Using PBE in Quantum ESPRESSO, we will calculate the band gap of 13 crystals of space group Cm that contain nitrogen one by one until we find one at 1.63 eV, allowing a deviation of 0.07 eV. Before these calculations, the crystal structures had been relaxed with PBEsol. The mean atomic mass of each candidate is already known, as listed in the table below.

| candidate | mean atomic mass (u) |
|---|---|
| Al2InN3 | 35.1 |
| Sc4In3N7 | 44.5 |
| GaInAsN | 68.4 |
| Y3Sc2Al3N8 | 34.4 |
| YSc3InN5 | 40.9 |
| Ga2PN | 46.1 |
| Ga5InN6 | 45.6 |
| AlGa2N3 | 34.7 |
| Y2Sc2InN5 | 45.3 |
| AlGaInN3 | 42.3 |
| Ga3In3Sb2N4 | 71.1 |
| Hf2Ti2NbN5 | 61.6 |
| YAl3In2N6 | 40.3 |

Since earlier results for crystals of space group Cm that contain nitrogen show that a higher mean atomic mass mostly comes with a smaller band gap, the mean atomic mass gives us a hint about where to look. We begin with Hf2Ti2NbN5. Its calculated band gap is 0.00 eV. This is too low, so a crystal with a lower mean atomic mass is taken next: Al2InN3, with 35.1 u. It gives 1.68 eV. This crystal matches the target, which ends the search after two runs.